We searched for the strain along [100] under uniaxial stress at which the maximum zone-centre phonon frequency without LO shift of ZrO2 (P4_2/nmc) equals 648.4 cm⁻¹ to within 0.5 cm⁻¹. All runs used PBEsol as implemented in VASP. The calculations are limited to -1.6, -0.8, 0, +0.8 and +1.6 %.

The starting point was 0 %, which gave 641.5 cm⁻¹. Since one run alone gives no direction and the value was too low, a second run followed at -1.6 %. It yielded 648.5 cm⁻¹. This run, at -1.6 %, gave 648.5 cm⁻¹ and met the target. In total, the search took two runs.